Which of 12 crystals of four elements has a band gap of 2.455 eV, within 0.100 eV? This is answered by calculating the band gap of one candidate at a time, with vdW-DF-C09 in SIESTA. The calculations use structures that had first been relaxed with r2SCAN.

The following table shows the mean atomic mass of all candidates, known in advance.

```
candidate   structure  mean atomic mass (u)
Ba2SrTi3O9      P-3m1                    43
Sc2TaVO8          I-4                    37
Ba2ZrRuO6      P4/mmm                    56
Ti2FeNiO6          R3                    31
TiSnPb2O6         R3m                    68
BaCaSn2O6      P4/mmm                    51
In3SbAsP           Pm                    95
ZrHfSi2Ge2         C2                    79
HfSiGe2O8        C2/m                    40
LiInSi2O6        C2/c                    27
Zn4Si3GeN8        P-4                    33
ZrHf2C2N         C2/m                    81
```

Among crystals of four elements, earlier results suggest that the band gap mostly falls as the mean atomic mass rises. The search uses this to choose the next candidate.

1. For the first candidate, BaCaSn2O6, the calculation gives 0.920 eV.
2. That is below the target. The next candidate therefore has a lower mean atomic mass: LiInSi2O6, at 27 u, which gives 3.725 eV.
3. Drawing a straight line through the last two points gives a mean atomic mass of roughly 38 u for the target, and the nearest remaining candidate, Sc2TaVO8 (37 u), yields 2.485 eV.

It matches the target of 2.455 eV, so the search ends here.